### Searching films with (11-20) faces for a given ionisation energy

So we have 12 films with (11-20) faces to pick from. Target ionisation energy: 4.97 eV, tolerance 0.05 eV. Calculations are vdW-DF2 in SIESTA, one crystal at a time. Before these runs, the structures had already been relaxed, using PBEsol.

We already know the band gap of each candidate from earlier calculations. Here they are.

```
candidate          crystal structure    film  band gap (eV)
AlGaInN3(11-20)                 P3m1   8.1 Å            1.0
CsNiCl3(11-20)              P6_3/mmc  10.6 Å            0.5
Sc3C2F(11-20)                  P-3m1   6.6 Å            0.7
AlIn4Sb5(11-20)                  R3m   9.1 Å            0.8
Mn2SeS(11-20)                   P3m1   4.0 Å            0.2
InGaZnO4(11-20)                  R3m   6.6 Å            1.7
CsKBr2(11-20)                  P-3m1   9.4 Å            4.0
Al3SbAs2(11-20)                 P3m1   4.1 Å            1.9
ZnCd2HgO4(11-20)                P3m1   6.9 Å            0.8
GaInSbAs(11-20)                  R3m   4.3 Å            1.2
Al2Ga2InP5(11-20)                R3m   7.8 Å            1.5
GaInN2(11-20)                   P3m1  10.1 Å            0.8
```

For films with (11-20) faces, a larger band gap mostly goes with a higher ionisation energy. That is what earlier results show. So it guides our choice.

Start with Al2Ga2InP5(11-20). It comes out at 5.61 eV. The value is too high, so we move to a smaller band gap. We take ZnCd2HgO4(11-20) (0.8 eV) and get 5.93 eV. The result for ZnCd2HgO4(11-20) moved away from the target. That goes against the rule of thumb. So the band gap isn't all that counts. We keep going. To bring the result down, we choose Mn2SeS(11-20), whose band gap is smaller at 0.2 eV. The calculation gives 4.96 eV. Good. This is the crystal we wanted.